Search for a target band gap among crystals that contain lanthanum

Using PBE in GPAW, the band gap of 8 crystals that contain lanthanum is calculated one candidate at a time until one lies within 0.07 eV of 1.65 eV. The volume per atom of each candidate, known from earlier calculations, is listed below.

| candidate | structure | volume per atom (Å³) |
|---|---|---|
| Li3LaBiP | P3m1 | 21.23 |
| LaAlAu3Sn | P2/m | 22.00 |
| La2MnAl8 | P4/mmm | 20.43 |
| LaSc3Co4Te4 | P-43m | 19.84 |
| LaSc2BO6 | R32 | 12.21 |
| Li3LaSeC | P3m1 | 16.08 |
| LaRe2SiC | Cmcm | 16.58 |
| LaIr2As2 | P4/nmm | 18.99 |

Earlier results for crystals that contain lanthanum show that those with a larger volume per atom mostly have a smaller band gap. This trend guides the choice of candidates. We start with Li3LaBiP, which gives 0.22 eV. This lies below the target. With its smaller volume per atom of 16.58 Å³, LaRe2SiC is calculated next and gives 0.00 eV. Contrary to the rule of thumb, LaRe2SiC lies further from the target. The volume per atom alone does not decide the result, and the search goes on. Being below the target, this calls for a smaller volume per atom. LaSc2BO6, at 12.21 Å³, gives 3.41 eV. The value is too high, so we turn to Li3LaSeC, whose volume per atom is larger at 16.08 Å³. Its result is 1.64 eV. The crystal matches the target value 1.65 eV within the tolerance, which ends the search.